The aim is to find the biaxial strain in the (0001) plane at which Mg2SiGeO6 (R3) has a mean nearest-neighbour distance of 1.828 Å, within 0.002 Å. Each run is a MACE-MPA-0+D3(BJ) calculation in MACE. Calculations are limited to -3.6, -2.4, -1.2 and 0 %.

Starting at 0 % gives 1.856 Å. The result so far is too high, and stretching a crystal usually moves its atoms apart. This points to -2.4 %. Result: 1.834 Å. From the last two runs, a linear estimate gives roughly -3.1 %. The closest setting that can be used is -3.6 %. It yields 1.824 Å. Between the neighbouring settings -3.6 % and -2.4 % the result passes through 1.828 Å, yet neither is within tolerance. The nearer of the two is -3.6 %, giving 1.824 Å. The linear estimate for the target is about -3.1 %.

All runs from the text above, in order of execution, are collected in the table below.

| strain (%) | mean nearest-neighbour distance (Å) |
|---|---|
| 0 | 1.856 |
| -2.4 | 1.834 |
| -3.6 | 1.824 |